Which of the sheets that contain cobalt has the wanted net spin moment per atom

This entry searches 8 sheets that contain cobalt for one with a net spin moment per atom of 0.60 μB, within 0.01 μB. Each candidate is calculated in turn with rev-vdW-DF2 in VASP.

For each candidate, the density of states near the Fermi level is known from earlier calculations:

| candidate | form | DOS within 0.2 eV of the Fermi level (states/eV per atom) |
|---|---|---|
| CoBi2Se4 | 2 layers | 0.355 |
| CoI2 | turned 180°, I over a deeper I | 0.854 |
| CoMoSe2S2 | single layer | 0.593 |
| CoSnCl6 | single layer | 0.827 |
| CoO2 | 3 layers | 0.862 |
| CoNiI4 | 2 layers | 0.693 |
| CoSb2Te4 | 2 layers | 0.485 |
| CoH2O2 | 2 layers | 0.884 |

As a guide, earlier results show that sheets that contain cobalt with a higher density of states near the Fermi level mostly have a larger net spin moment per atom.

A first calculation for CoMoSe2S2 yields a net spin moment per atom of 0.15 μB. That is below the target. Next comes CoH2O2, with a higher density of states near the Fermi level of 0.884 states/eV per atom, and it gives 0.60 μB. That matches 0.60 μB within the tolerance, so this crystal is the one sought, found after two runs.